Which of the crystals of three elements meets the effective electron mass requirement

Which of 10 crystals of three elements has an effective electron mass of 0.081 mₑ, within 0.020 mₑ? To answer this, the effective electron mass is calculated with r2SCAN in VASP for one candidate after another. Earlier calculations give the band gap of each candidate, as listed below.

```
candidate  structure  band gap (eV)
Ca2AuN       Heusler          0.473
Cs2PtI6        Fm-3m          0.739
Na2Ta4O11       R-3c          3.977
Al2Ga3As5      I-4m2          1.464
In8As5P3          P2          0.418
LaAuS2          Pnnm          1.932
LiTaO3        P4/mbm          2.878
NaInS2         I-42d          2.539
In5B2N7          R3m          0.367
CaHgF4        P4/nmm          2.590
```

In earlier results for crystals of three elements, the band gap and the effective electron mass mostly rise together, so that a larger band gap tends to mean a larger effective electron mass. The candidates are picked with this in mind.

We start with LaAuS2, which gives 0.389 mₑ. That is too high. A candidate with a smaller band gap is needed, so Al2Ga3As5 (1.464 eV) comes next and gives 0.098 mₑ. The result lies within the tolerance, which makes this the crystal the search set out to find.